Using EAM in LAMMPS 22 Jul 2025, we search for the biaxial strain in the (0001) plane at which the volume per atom of Ag (hcp) equals 17.265 Å³, give or take 0.030 Å³. Since calculations could be done at -1.5, -0.75, 0, +0.75 and +1.5 % only, the question must be answered among these values.

Starting at 0 %, we find 17.099 Å³. Because stretching a crystal usually gives it more volume and the current value is too low, the search moves to +1.5 %. The result there is 17.418 Å³.

Fitting a straight line to the last two runs puts the target at about +0.78 %. We take +0.75 %, as close as we can get, and find 17.260 Å³. That is close enough to 17.265 Å³, and the search stops after three runs.

The runs described above are listed below in the order in which they were carried out.

```
strain (%),volume per atom (Å³)
0,17.099
1.5,17.418
0.75,17.260
```